We look among 12 crystals that contain zinc for one with a minimum direct gap of 1.560 eV, within 0.100 eV. The minimum direct gap is calculated for one candidate at a time, with PBE+U in VASP. All geometries had been optimized with PBE before this work.

We already know the mean atomic mass of all candidates. The table shows it.

| candidate | structure | mean atomic mass (u) |
|---|---|---|
| Zn2GeSnO6 | R3 | 42 |
| MgZnO2 | Cmmm | 30 |
| MgZnO2 | Pmn2_1 | 30 |
| ZnWO3 | C2/m | 59 |
| ZnS | P6_3mc | 49 |
| ZnSiN2 | P2_1/c | 30 |
| ZnSiO3 | C2/m | 28 |
| ZnSnO3 | C2/m | 46 |
| ZnGeN2 | Pna2_1 | 42 |
| Zn2As2O7 | C2/m | 36 |
| ZnGeAs2 | Pna2_1 | 72 |
| ZnGeP2 | Pna2_1 | 50 |

This trend holds for crystals that contain zinc in earlier results: a higher mean atomic mass mostly means a smaller minimum direct gap. It guides the next choice.

1. For ZnSiN2, the first candidate, the minimum direct gap is 3.366 eV.
2. Since the value is too high, we try ZnGeP2. Its mean atomic mass of 50 u is higher. The result is 1.184 eV.
3. By a straight line through the last two points, the target lies near a mean atomic mass of 47 u. We take ZnSnO3, with 46 u, and obtain 0.852 eV.
4. The value for ZnSnO3 moved away from the target. Thus mean atomic mass is not the only factor. We go on. Since the value is too low, we try Zn2As2O7. Its mean atomic mass of 36 u is lower. The result is 2.198 eV.
5. Too high, so a crystal with a higher mean atomic mass is tried: Zn2GeSnO6, at 42 u, which gives 1.512 eV.

It meets the target within the tolerance. The search ends after five runs.